Al3SbAs2 (Imm2): finding the biaxial strain in the (001) plane that gives the wanted in-plane stress

This entry records a search over biaxial strain in the (001) plane for Al3SbAs2 (Imm2). The target is an in-plane stress of 1.79 GPa, within 0.20 GPa, and each run is a PBEsol calculation in VASP. The available runs cover -2, -1, +1 and +2 % and nothing in between.

My first calculation is at -2 %. It gives -2.06 GPa. With the value too low, I used what is known from physics: more stretching needs more tensile stress. That pointed me to -1 %, and the run gave -1.00 GPa. By a linear estimate from the last two runs, the target lies near +1.6 %. I run the closest available setting, +2 %, and get 1.80 GPa. That is within the tolerance, so I ended the search here after three runs.